Tuning the volume per atom of ZrTiCN (P4/mmm) by varying the strain along [100] under uniaxial stress

Runs with PBEsol in SIESTA were used to locate the strain along [100] under uniaxial stress at which the volume per atom of ZrTiCN (P4/mmm) equals 11.31 Å³ to within 0.02 Å³. Only -1.5, 0, +1.5 and +3 % are available as settings for the runs.

I started at 0 %, which gives 11.17 Å³. So far the value is too low. The next setting follows from the fact that stretching a crystal usually gives it more volume, which points to +1.5 %. Its result is 11.27 Å³.

The last step helped but did not go far enough. At +3 %, further in the same direction, the result is 11.37 Å³. There is no setting between +1.5 % and +3 %, and the target of 11.31 Å³ sits between their results without either being within the tolerance. The closest is +1.5 %, giving 11.27 Å³. A linear estimate for the target is about +2.1 %.